The aim here is a lattice parameter c of 6.46 Å for Ag2CO3 (C2/m), accurate to 0.02 Å, and the setting to vary is the pressure. All runs use r2SCAN in VASP 6.6.1. It is worth stating the constraint explicitly: the only settings available for runs are 0, 2.5, 5 and 7.5 GPa.

A first run at 0 GPa yields 6.85 Å. The value so far is too high. Since pressure usually shortens the lattice parameters, the next setting should lie on the side this indicates, and so we take 2.5 GPa, which gives 6.60 Å. Treating the last two runs as lying on a straight line, the target falls at about 3.9 GPa. At 5 GPa, the nearest available setting, we find 6.46 Å. The result is close enough to the target of 6.46 Å, and no further runs are needed.